# Targeting a prescribed volume per atom of Ba2MgInGe2 (Pmm2) via the share of Ge replaced by Si

For Ba2MgInGe2 (Pmm2), the share of Ge replaced by Si required for a volume per atom of 30.904 Å³ within 0.030 Å³ is located by successive PET-MAD-S 1.6 runs in UPET 0.3.1. Calculations are available only at the following settings: 0, 25, 50, 75 and 100 %.

The first run, at 100 %, gives 30.558 Å³.

With the first result, obtained at the end of the range, lying below the target, the remaining candidates all lie on one side. 50 % follows and yields 30.904 Å³. This meets the target of 30.904 Å³ within tolerance, and the search stops.